Determination of the biaxial strain in the (001) plane that gave AlInAs2 (P-4m2) the wanted band gap

At which biaxial strain in the (001) plane does the band gap of AlInAs2 (P-4m2) come to 0.839 eV, within 0.007 eV? G0W0@PBE calculations in ABINIT were used to find out. All calculations used structures previously relaxed at the PBE level. The available runs covered 0, +1, +2 and +3 %, and nothing in between or beyond.

The search started at 0 %, which gave 0.933 eV. Since the first run was already at the limit of the range and gave too high a value, the remaining settings all lay in one direction. +1 % was selected next. Result: 0.889 eV. A linear estimate from the last two results put the target at about +2.1 %. The run was made at +2 %, the closest setting, and gave 0.842 eV. That value lay within the tolerance, and the search was closed.

A complete log of the runs, in order of execution, follows.

```
strain (%)  band gap (eV)
0                   0.933
1                   0.889
2                   0.842
```